### A search among crystals of three elements for a prescribed minimum direct gap

Which of 12 crystals of three elements has a minimum direct gap of 2.9 eV, within 0.1 eV? To answer this, the minimum direct gap is calculated candidate by candidate at the PBE0 level using VASP 6.6.1. Prior to these calculations, all structures were relaxed using rev-vdW-DF2.

For each candidate, the mean atomic mass is available in advance and is shown below.

| candidate | structure | mean atomic mass (u) |
|---|---|---|
| AlBN2 | P-6m2 | 16.5 |
| Sn2OF2 | C2/m | 58.3 |
| ZnGeO2 | P4mm | 42.5 |
| CdSe4S | Pmn2_1 | 76.7 |
| MgSn3O4 | R3m | 55.6 |
| W2Te3Se | P3m1 | 138.2 |
| Al3Ga5N8 | Pmm2 | 33.9 |
| MgSnO2 | P4/nmm | 43.8 |
| CaSe4S | Pmn2_1 | 64.7 |
| Sc2Ge2Se5 | P-3m1 | 70.0 |
| GeSn3O4 | Cm | 61.6 |
| Sc4PbTe7 | P-3m1 | 106.7 |

For crystals of three elements, earlier data suggest that the minimum direct gap is mostly smaller where the mean atomic mass is higher, which is used to direct the search.

For the first candidate, Sc2Ge2Se5, the calculated minimum direct gap is 1.9 eV.

With the value too low, a lower mean atomic mass is sought, and Al3Ga5N8 (33.9 u) is selected. It returns 3.9 eV.

From a linear estimate through the last two points, the target should lie at a mean atomic mass of approximately 52.0 u. We therefore calculate MgSn3O4 (55.6 u), the nearest remaining candidate, obtaining 2.8 eV.

The result agrees with 2.9 eV within the tolerance, so this crystal is the one sought.